### Selection of crystals of space group P-42m by transverse speed of sound

Among 13 crystals of space group P-42m, one with a transverse speed of sound of 2.7 km/s, within 0.1 km/s, was sought. Each candidate was calculated in turn with PBE in VASP.

The table below lists the mean nearest-neighbour distance of the candidates, taken from earlier calculations.

```
candidate   mean nearest-neighbour distance (Å)
Si6GeSn                                  2.4216
AlGaIn2P4                                2.4430
B4SbAs2P                                 2.0638
Mg2ZnCdSe4                               2.5485
Zn2CdHgS4                                2.4253
Ga4SbAs2P                                2.4777
AlGaIn2As4                               2.5439
Li2HgI4                                  2.8014
Ga4SbAsP2                                2.4599
MgZn6CdS8                                2.3838
AlGaIn2N4                                1.9977
MgZn2CdSe4                               2.5332
Zn2CdHgSe4                               2.5493
```

In earlier results for crystals of space group P-42m, those with a larger mean nearest-neighbour distance mostly had a lower transverse speed of sound, and this trend guided the search.

First, MgZn2CdSe4 was calculated, giving 2.1 km/s. Since the value was too low, Si6GeSn was calculated next, as its mean nearest-neighbour distance of 2.4216 Å was smaller. The result was 4.0 km/s. From the last two results, a straight line pointed to a mean nearest-neighbour distance of about 2.4980 Å. The remaining crystal closest to this was Ga4SbAs2P, with 2.4777 Å. Its result was 2.8 km/s. The search ended here, since this crystal was the one being looked for.